Finding the shear strain between [001] and [100] that gives GeO2 (rutile) a chosen mean nearest-neighbour distance

We want to know at which shear strain between [001] and [100] the mean nearest-neighbour distance of GeO2 (rutile) comes to 1.863 Å, allowing a deviation of 0.002 Å. Calculations with PBEsol in VASP give the answer. Calculations are available at 0, +1.8, +3.6 and +5.4 % and at no other settings.

At 0 %, the first run gives a value of 1.885 Å.

The first run used a setting at one end of the range, and its value came out too high. Only settings on one side remain, so the next run uses +1.8 %. It gives 1.877 Å.

Following a straight line through the last two points, the target should lie near +5.0 %. So the next run is at +5.4 %, the closest setting, and gives 1.859 Å.

One result at +1.8 % and one at +5.4 % enclose the target. The next step is +3.6 %, between them, with a result of 1.868 Å.

The target 1.863 Å lies between the results for +3.6 % and +5.4 %, which are neighbouring settings, but neither result is within the tolerance. The closest is +5.4 %, with 1.859 Å. A straight line between the two results reaches the target at about +4.6 %.

The runs discussed above are gathered in the following table, listed in the order they were carried out.

```
strain (%)  mean nearest-neighbour distance (Å)
0                                         1.885
1.8                                       1.877
5.4                                       1.859
3.6                                       1.868
```